This section determines, by PBEsol calculations in the unnamed code, the biaxial strain in the (010) plane that brings the volume per atom of MgSiN2 (Pna2_1) to 10.915 Å³ with a tolerance of 0.020 Å³. The set of permitted settings is limited to -1, 0, +1 and +2 %, and any run must use one of these.

Run one is made at 0 % and gives 10.657 Å³.

The value so far is too low. Since stretching a crystal usually gives it more volume, the next setting lies on the side this indicates, and +2 % gives 10.909 Å³.

This falls within tolerance, so the search is complete after two runs.